Among 9 crystals of space group Immm, we look for one whose transverse speed of sound is 2.2 km/s, give or take 0.1 km/s, using MACE-MPA-0 in MACE 0.3.16 to calculate one candidate after another. From earlier calculations, the volume per atom of each candidate is already known:

\begin{tabular}{lr}
\hline
candidate & volume per atom (Å³) \\
\hline
MnFeNi5Pt & 12.0 \\
Co2Ni2Rh & 11.8 \\
Ni6Cu2AuSn3 & 13.9 \\
AlIn2Fe3Co6 & 12.8 \\
Sr3Ni2O5 & 14.5 \\
TaNbAl2O8 & 10.7 \\
K2MgO2 & 18.7 \\
MoB4 & 8.6 \\
GaIn2Te3 & 29.3 \\
\hline
\end{tabular}

The search is guided by earlier results for crystals of space group Immm, in which a larger volume per atom usually came with a lower transverse speed of sound. The first candidate is Sr3Ni2O5, with a transverse speed of sound of 3.0 km/s. That is too high, so the next candidate should have a larger volume per atom: K2MgO2, at 18.7 Å³. It gives 2.2 km/s. That matches the target of 2.2 km/s within the tolerance, so the search ends with this crystal.